### Which of the crystals that contain tungsten reaches a target formation energy

Which of 13 crystals that contain tungsten has a formation energy of -1.0163 eV/atom, within 0.0800 eV/atom? The formation energy is calculated for one candidate at a time, with PBEsol in the unnamed code. The known values of the mean atomic mass for all candidates are as follows.

| candidate | mean atomic mass (u) |
|---|---|
| ZrW3N4 (C2/m) | 87.3 |
| VWGe4 (P4/mmm) | 87.6 |
| ZrW3O8 (P1) | 64.2 |
| Pt2W (I4/mmm) | 191.3 |
| HfW2SnS8 (C2/m) | 76.8 |
| V6WN7 (R-3) | 42.0 |
| NiIrW2 (Pmmm) | 154.6 |
| Nb3Co6AgW3 (Cm) | 99.4 |
| WMoO6 (P4/n) | 47.0 |
| TiW3 (P4/mmm) | 149.8 |
| WO3 (P2_1/c) | 58.0 |
| WSi2 (P6/mmm) | 80.0 |
| TiAl2W5 (P-4m2) | 127.6 |

Earlier results for crystals that contain tungsten show that those with a higher mean atomic mass mostly have a higher formation energy. This guides the choice of candidates.

The first candidate is TiAl2W5, and its formation energy comes out as -0.1304 eV/atom.

Since the value is too high, we turn to WSi2, with a lower mean atomic mass of 80.0 u. The result is 0.2412 eV/atom.

Contrary to the rule of thumb, WSi2 took the value further from the target. The mean atomic mass is clearly not all that counts, and the search continues. To bring the value down, the search moves to a lower mean atomic mass. With 42.0 u, V6WN7 is chosen, and it gives -1.0295 eV/atom.

That matches the target of -1.0163 eV/atom, so this is the crystal that was sought.